**Searching crystals that contain tin for a target formation energy**

Using VASP 6.6.1 with PBE+D3(BJ), we calculate the formation energy of 11 crystals that contain tin, one at a time, looking for a value of -0.4144 eV/atom within 0.0500 eV/atom.

Earlier calculations have already provided the mean nearest-neighbour distance for all the candidates, which are listed here.

| candidate | structure | mean nearest-neighbour distance (Å) |
|---|---|---|
| Nb3SnSe2S6 | Pm | 2.485 |
| ZrSnTe2Se2 | Pm | 2.753 |
| Ca2CdSnF8 | P4mm | 2.239 |
| CaZnSn2O4 | I4mm | 2.091 |
| HfSn3Se4S4 | Pm | 2.615 |
| Hf2Sn2Se5S3 | Cm | 2.616 |
| NbSnTe2Se2 | P3m1 | 2.770 |
| PtSnSe3S | Pm | 2.508 |
| HfSnTe4 | P2/m | 2.888 |
| TiSn2Se3S3 | R3 | 2.529 |
| Sn4Te2Se3S3 | Pm | 2.687 |

Previous work on crystals that contain tin shows that a larger mean nearest-neighbour distance mostly comes with a higher formation energy, which gives us a sensible order in which to try the candidates.

1. The first candidate is Hf2Sn2Se5S3, whose formation energy comes out at -0.9396 eV/atom.
2. This is too low, so the next candidate should have a larger mean nearest-neighbour distance: ZrSnTe2Se2, with 2.753 Å. It gives -0.6320 eV/atom.
3. A linear estimate from the last two results suggests a mean nearest-neighbour distance of about 2.850 Å. Among those left, HfSnTe4 is nearest, with 2.888 Å. Its result is -0.4309 eV/atom.

That is within the tolerance, so the search ends here after three runs.